**NiPt7Si5Ge3 (Pm): setting the strain normal to the plane by changing the biaxial strain in the (001) plane**

The target is a strain normal to the plane of -1.440 % for NiPt7Si5Ge3 (Pm), with a tolerance of 0.300 %. The biaxial strain in the (001) plane is varied, and each setting is calculated with PBEsol in VASP. Only the values -2.4, -1.2, +1.2 and +2.4 % can be sampled in the calculations.

A first run at -2.4 % yields 3.034 %. The value so far is too high. We know that a crystal that is stretched in a plane usually gets thinner across it. The next run therefore used +1.2 %. It gave -1.268 %. The value is within the tolerance. No further runs are needed. The search took two runs.